This study identifies, by calculation, the pressure required for the minimum direct gap of CaSiO3 (cubic perovskite) to equal 5.34 eV within 0.03 eV. All runs use PBEsol as implemented in VASP. No settings other than 0, 3, 6 and 9 GPa were included in the calculations.

At 0 GPa, the first run returns 4.94 eV.

The starting setting lay at the end of the available range and produced a value that was too low. Only settings on one side are thus admissible, and 6 GPa, tested next, gives 5.33 eV. This value meets the target within the tolerance, and no further calculations are required.